The study seeks the biaxial strain in the (10-10) plane at which NbN (WC type) has a minimum optical phonon frequency of 528.25 cm⁻¹, within 3.00 cm⁻¹. We run PBE in VASP 6.6.1 to find it. Runs are available at -3.6, -2.4, -1.2 and 0 % and at no other setting.

A first calculation at −3.6 % gives 552.20 cm⁻¹. The opening run at the edge of the range returns a value above the target. That leaves settings on one side only, and −1.2 % comes next, with a result of 519.94 cm⁻¹. With the target between the values at −3.6 % and −1.2 %, we try −2.4 %, between the two, and get 536.99 cm⁻¹. Settings −2.4 % and −1.2 % are neighbours, and their results enclose the target of 528.25 cm⁻¹. Neither result lies within the tolerance, so the search stops without a match. The nearest result belongs to −1.2 % (519.94 cm⁻¹), and a straight line between the two reaches 528.25 cm⁻¹ at roughly −1.8 %.